**Which biaxial strain in the (001) plane gives ScCuTeO (Pmm2) the mean nearest-neighbour distance we want?**

The task is to find the biaxial strain in the (001) plane at which ScCuTeO (Pmm2) has a mean nearest-neighbour distance of 2.181 Å, within 0.002 Å, using PBEsol calculations in VASP 6.6.1. The calculations can only be run at a fixed set of settings: 0, +1, +2 and +3 %.

To begin with, a calculation at +2 % yields 2.209 Å. It is well established that stretching a crystal usually moves its atoms apart. Given that the current value is too high, +1 % is the natural next choice, and it yields 2.194 Å.

By a linear estimate from the last two runs, the target lies near +0.1 %. The run at 0 %, the nearest setting available, gives 2.180 Å. Close enough: the search is complete.